Runs with PBE in VASP 6.6.1 were used to locate the thickness of a film with (10-10) faces at which the density of states near the Fermi level of CrTe (NiAs type) equals 0.35 states/eV per atom to within 0.01 states/eV per atom. The crystal structures were relaxed with PBEsol beforehand, and these calculations use those geometries. Runs are restricted to the following settings: 3.5, 7, 10.5 and 14 Å.

I started at 14 Å, which gives 0.60 states/eV per atom. The opening run was at the limit of the settings and gave too high a value. All other settings are therefore on the same side, and 10.5 Å came next. It returned 0.57 states/eV per atom. The direction was right, but the step was too small. Going further to 7 Å gives 0.45 states/eV per atom. The last step went the right way but not far enough, so the next run is at 3.5 Å, further along. It gives 0.34 states/eV per atom. The value is acceptably close to 0.35 states/eV per atom, so no further runs are needed.